Zr2HfTiO8 (C222): matching a target formation energy through the share of O replaced by S

For Zr2HfTiO8 (C222), we looked for the share of O replaced by S at which the formation energy was -1.5920 eV/atom, give or take 0.1000 eV/atom. We ran rMS-RPBEl in VASP 6.6.1 at one setting after another. We restricted ourselves to 0, 25, 50, 75 and 100 %, because no calculations could be carried out at any other setting.

The first run, at 0 %, gave -3.2288 eV/atom. We had started at one end of the range, and the result there was already too low. Because no setting lay further out on that side, the search could only continue in the other direction. The next run used 25 % and returned -2.5443 eV/atom.

A linear estimate from the last two runs put the target near 60 %. We used 50 %, the closest setting we could take, and obtained -2.0794 eV/atom. Using a linear estimate from the last two runs, we expected the target at about 76 %. The run at 75 %, the nearest available setting, gave -1.6093 eV/atom. The value lay within the tolerance, and the search was complete after four runs.